Screening single layers for a chosen value of the in-plane Young's modulus

Among 10 single layers, the aim is to find one with an in-plane Young's modulus of 85 N/m, within 3 N/m, calculating one candidate at a time with r2SCAN+rVV10 in VASP 6.6.1.

Values of the mean nearest-neighbour distance, known from earlier calculations, are collected below for all candidates.

| candidate | mean nearest-neighbour distance (Å) |
|---|---|
| WTe2 | 2.720 |
| CdI2 | 3.001 |
| MoSeS | 2.448 |
| MoTe2 | 2.723 |
| NbS2 | 2.475 |
| ReSeS | 2.436 |
| TaTe2 | 2.801 |
| NbTe2 | 2.812 |
| CdBr2 | 2.788 |
| MoSe2 | 2.530 |

Within single layers, earlier results show that the in-plane Young's modulus is mostly lower where the mean nearest-neighbour distance is larger. This tendency guides the selection.

First, NbS2 is calculated, giving an in-plane Young's modulus of 92 N/m. Next comes MoSe2, chosen for its larger mean nearest-neighbour distance of 2.530 Å because the last result was too high, and it yields 113 N/m. With MoSe2, the result departs from the target rather than approaching it, so mean nearest-neighbour distance does not account for everything. The search proceeds. Since the value is too high, a crystal with a larger mean nearest-neighbour distance is chosen next. This is WTe2, with 2.720 Å, and it gives 95 N/m. A straight line through the last two results puts the target at a mean nearest-neighbour distance of about 2.826 Å. Of the candidates left, NbTe2 comes nearest at 2.812 Å, and it gives 64 N/m. From a straight line through the last two points, a mean nearest-neighbour distance of about 2.750 Å should meet the target. The nearest candidate left is MoTe2, at 2.723 Å, giving 85 N/m. With this result inside the tolerance, the search among crystals ends after five runs.